For Fe3Ni3Se8 (C2/m), I searched for the biaxial strain in the (001) plane that sets its maximum atomic spin moment to 0.33 μB, within 0.01 μB, using LDA in VASP 6.6.1. The settings available to me were limited to -4.5, -3, -1.5 and 0 %.

I started at 0 % and got 0.61 μB. At the edge of the available range, the first setting gives a value above the target. The search is thus restricted to one side. Setting −3 % is tried next and yields 0.45 μB. A straight line through the last two runs reaches the target at about −5.2 %. The nearest setting available is −4.5 %, and it gives 0.33 μB. This falls within the tolerance, and I stopped there.

The following table collects each of the runs mentioned so far, from first to last.

```
strain (%)  max. spin moment of an atom (μB)
0                                       0.61
−3                                      0.45
−4.5                                    0.33
```